At which biaxial strain in the (0001) plane does the minimum optical phonon frequency of NbAlN2 (P-3m1) reach 235 cm⁻¹, within 2 cm⁻¹? Calculations with r2SCAN in the unnamed plane-wave code answer this. Calculations are available only at the following settings: -2.4, -1.2, 0, +1.2 and +2.4 %.

The first run, at 0 %, gives 216 cm⁻¹. The result falls short of the target. A second run at -2.4 %, needed to find the direction, yields 236 cm⁻¹. This lies within the tolerance of the target, so the search ends after two runs.